Choice of a crystal with a prescribed bulk modulus from crystals that contain chlorine

This section looks among 12 crystals that contain chlorine for one whose bulk modulus lies within 2 GPa of 37 GPa. Each candidate was calculated in turn with PET-OMAD-S in UPET. For each candidate, the mean nearest-neighbour distance was already available from earlier calculations. These values are as follows.

| candidate | structure | mean nearest-neighbour distance (Å) |
|---|---|---|
| KNa3Cl4 | Pm-3m | 2.9091 |
| LiPtClO6 | P312 | 1.8083 |
| Cs2AlInCl6 | Fm-3m | 2.6810 |
| Cd4P6ICl | C2 | 2.4137 |
| K3AgCl4 | Pm-3m | 3.0077 |
| RbLaAsCl | R3m | 3.0669 |
| CsRb2Cl3 | P-3m1 | 3.3756 |
| Na2BrCl | P4/mmm | 2.8905 |
| CsPbBrCl2 | P4/mmm | 3.0663 |
| LiPdClO6 | P312 | 1.7837 |
| Ca2PCl | R-3m | 2.8472 |
| Mg4PCl5 | P-62m | 2.4916 |

Earlier results for crystals that contain chlorine show that those with a larger mean nearest-neighbour distance mostly have a lower bulk modulus, and I used this to guide the choice.

A first calculation for LiPdClO6 gave 76 GPa. As the result was above the target, the next candidate needed a larger mean nearest-neighbour distance. Cs2AlInCl6, with 2.6810 Å, gave 25 GPa. I estimated the required mean nearest-neighbour distance at about 2.4699 Å with a straight line through the last two points. Mg4PCl5, at 2.4916 Å, was the closest match left and gave 36 GPa. Its value matches the target of 37 GPa within the tolerance, so this is the crystal I was looking for.